### Search over biaxial strain in the (100) plane for a target density of Mg2ZnCdO4 (C2/m)

To find the biaxial strain in the (100) plane giving Mg2ZnCdO4 (C2/m) a density of 5.803 g/cm³ (tolerance 0.010 g/cm³), a series of r2SCAN calculations was run in the unnamed code. Calculations are available only at the following settings: -2, -1, 0, +1 and +2 %.

A first calculation at +1 % yields 5.663 g/cm³.
The current result is too low. Since stretching a crystal usually lowers its density, the next run uses 0 %, on the side this indicates. It gives 5.734 g/cm³.
A linear estimate from the last two points puts the target near -1.0 %. The run at -1 %, the closest available setting, gives 5.807 g/cm³.
This meets the target: at -1 % the value is 5.807 g/cm³, after three runs in total.